The biaxial strain in the (001) plane at which ScHf2TaO8 (I-4) reaches a given maximum zone-centre phonon frequency without LO shift

Let us ask at what biaxial strain in the (001) plane the maximum zone-centre phonon frequency without LO shift of ScHf2TaO8 (I-4) equals 769 cm⁻¹, allowing a tolerance of 1 cm⁻¹. The answer comes from calculations with PBEsol, made in VASP. Only a discrete set of settings can be examined here, namely 0, +1, +2 and +3 %.

We begin at 0 % and obtain 792 cm⁻¹. The first run used a setting at one end of the available range, and its value came out too high. Only the settings on one side of it therefore remain, and the next is +1 %, which gives 783 cm⁻¹. By a linear estimate from the two latest runs the target lies at about +2.6 %, so the next run is made at +3 %, the nearest setting available. It gives 769 cm⁻¹. The target of 769 cm⁻¹ is thus met within the tolerance, and the search ends.

The following table summarizes the runs just described, listed in the order in which they were made.

| strain (%) | max. phonon at Γ, no LO shift (cm⁻¹) |
|---|---|
| 0 | 792 |
| 1 | 783 |
| 3 | 769 |